## Picking a crystal with a given elastic constant C12 from crystals that contain titanium

Which of these 8 crystals that contain titanium reaches an elastic constant C12 of 145.1 GPa (within 5.0 GPa)? We check one candidate after another with MACE-MPA-0 calculations in MACE. Earlier calculations give the volume per atom for each candidate:

```
candidate,volume per atom (Å³)
TiSnS (P3m1),19.865
TiMo3N4 (P6_3/mmc),9.981
TiCo2PdSi8 (P4/mmm),14.493
Ti3AlCu4 (Im-3m),14.248
TiTaIr4 (F-43m),15.974
Ti2InFe4As (R-3m),13.082
TiAlNiRu (P4mm),13.525
TiNb2SiC4 (P3m1),12.968
```

For crystals that contain titanium, earlier results suggest that the volume per atom and the elastic constant C12 tend to move in opposite directions: a larger volume per atom mostly means a lower elastic constant C12. That guides which candidate to try.

The first candidate, Ti3AlCu4, gives 114.2 GPa. To bring the value up, we choose a crystal with a smaller volume per atom, namely TiNb2SiC4 (12.968 Å³). The result is 132.7 GPa. That is too low, so we pick a crystal with a smaller volume per atom next: TiMo3N4, whose volume per atom is 9.981 Å³. It gives 259.6 GPa. After three runs, the search ends without a hit. The results and the search rule point to a volume per atom between 9.981 Å³ and 12.968 Å³ for the crystal we are after, and no candidate left on the list sits there. Closest result: TiNb2SiC4, with 132.7 GPa.